Aim: find among 9 crystals that contain aluminium one whose band gap is 1.298 eV, within 0.080 eV. Candidates are run one by one with BLYP+D3(BJ) in SIESTA. The geometries used here come from an earlier relaxation with PBEsol.

Each candidate's mean atomic mass is already on hand and is given in the table below.

| candidate | structure | mean atomic mass (u) |
|---|---|---|
| Al10Sb5As4P | P1 | 60.46 |
| Al2GaP3 | Imm2 | 36.10 |
| AlInCu2O4 | P-6m2 | 41.61 |
| Al5Sb3As2 | Imm2 | 65.00 |
| Al5SbAs2P2 | P1 | 46.85 |
| Al5Sb2As2P | Cm | 55.92 |
| AlGaO3 | Cm | 28.94 |
| Al2O3 | R-3 | 20.39 |
| Al5As2P3 | Imm2 | 37.77 |

Among crystals that contain aluminium, a higher mean atomic mass has mostly gone with a smaller band gap in earlier results. The search uses this as a guide.

We begin with AlGaO3. Its band gap is calculated as 3.211 eV. Since that is too high, Al5SbAs2P2 is run next for its higher mean atomic mass (46.85 u). It gives 1.512 eV. Above target, hence a candidate with a higher mean atomic mass: Al5Sb2As2P, with 55.92 u, giving 1.240 eV. With 1.240 eV for Al5Sb2As2P, the target of 1.298 eV is met, and the search ends after three runs.